A crystal with a defect formation energy of 1.32 eV, to within 0.10 eV, is to be found among 8 point defects in crystals that contain aluminium. Each candidate is calculated in turn with PET-OMat-S in UPET.

Earlier calculations provide the maximum shift of a host atom of every candidate. The values are shown below.

| candidate | crystal structure | defect | max. shift of a host atom (Å) |
|---|---|---|---|
| MgAl2C2 | P-3m1 | Al vacancy, cell of 29 atoms | 0.245 |
| AlCu3 | Cu3Au type | Al-on-Cu antisite (site 2 of 2), cell of 32 atoms | 0.081 |
| AlGa3AsP3 | R3m | Ga vacancy (site 3 of 3), cell of 31 atoms | 0.172 |
| ScAl3C3 | P6_3/mmc | Al vacancy (4-fold site), cell of 41 atoms | 0.388 |
| Al6InSb7 | R3m | Al vacancy (site 6 of 6), cell of 41 atoms | 0.368 |
| Al2SbP | P3m1 | Al vacancy (next to 1 P and 3 Sb), cell of 35 atoms | 0.454 |
| Al2GaIn2As5 | R3m | As-on-Al antisite (site 1 of 2), cell of 30 atoms | 0.156 |
| AlAs | Cmc2_1 | Al vacancy, −1% biaxial strain in the (10-10) plane, cell of 31 atoms | 0.220 |

For point defects in crystals that contain aluminium, earlier results indicate that the maximum shift of a host atom and the defect formation energy mostly rise together. Candidates were therefore chosen on this basis. The first candidate is the Ga vacancy in AlGa3AsP3, and its defect formation energy comes out as 4.07 eV. Since the value is too high, a candidate with a smaller maximum shift of a host atom is chosen. The Al-on-Cu antisite in AlCu3 (0.081 Å) gives 0.73 eV. The last value lies below the target. Moving to a larger maximum shift of a host atom, the As-on-Al antisite in Al2GaIn2As5 (0.156 Å) is calculated, and 1.90 eV is obtained. Outcome of the search: no match found. The interval from 0.081 Å to 0.156 Å in maximum shift of a host atom was pointed to by the data and by the selection rule, and no untried candidate is located there. The closest value, 1.90 eV, belongs to the As-on-Al antisite in Al2GaIn2As5.